### Exercise: screening crystals that contain gallium for a target minimum direct gap

The task is to find, among 14 crystals that contain gallium, a crystal with a minimum direct gap of 1.602 eV, within 0.050 eV. The minimum direct gap is computed for one candidate after another, using PBE+D3 in GPAW. All crystal structures had been optimized with PBE+D3(BJ) before the calculations. We already have the mean atomic mass for each crystal. It is shown in the table.

| candidate | mean atomic mass (u) |
|---|---|
| Al2GaInSe6 (Cm) | 71.23 |
| Ga3InTe4 (P3m1) | 104.30 |
| GaInTe2 (P-6m2) | 109.94 |
| GaBPN (P-6m2) | 31.38 |
| GaS (P6_3/mmc) | 50.89 |
| GaS (R3m) | 50.89 |
| Ga2In2TeSe3 (P3m1) | 91.70 |
| Ga4TeSe2S (P3m1) | 74.56 |
| Ga2SeS (P-3m1) | 62.62 |
| GaInSe2 (P-3m1) | 85.62 |
| Ga3InSe3S (P3m1) | 74.12 |
| GaIn2Se2S (Cm) | 81.56 |
| GaInS2 (P-6m2) | 62.17 |
| GaInSeS (R3m) | 73.89 |

We can use a trend found in earlier results for crystals that contain gallium. In these crystals, the minimum direct gap is mostly smaller where the mean atomic mass is higher. That guides our choice.

First we take Ga2SeS. Its minimum direct gap is 1.192 eV.

Too low. Next comes GaS (P6_3/mmc), with a lower mean atomic mass of 50.89 u. It yields 1.627 eV.

The result agrees with the target 1.602 eV within the tolerance. The search ends with this crystal after two runs.